### Search for the biaxial strain in the (001) plane at which Cs4As3Cl3 (Cm) reaches a target in-plane stress

For Cs4As3Cl3 (Cm), the biaxial strain in the (001) plane is varied until the in-plane stress is 0.153 GPa within 0.020 GPa. All runs use PBEsol in VASP. Runs are possible only at the following settings: -2, -1, +1 and +2 %.

The first run, at -1 %, gives -0.136 GPa. The current value is too low. It is known that more stretching needs more tensile stress. The next setting is therefore +2 %, giving 0.201 GPa. Since the target falls between the results at -1 % and +2 %, the next run is at +1 %: 0.116 GPa. No available setting gives 0.153 GPa within the tolerance. It falls between the results for +1 % and +2 %, and the closer of these is +1 %, with 0.116 GPa. Linear interpolation suggests about +1.4 %.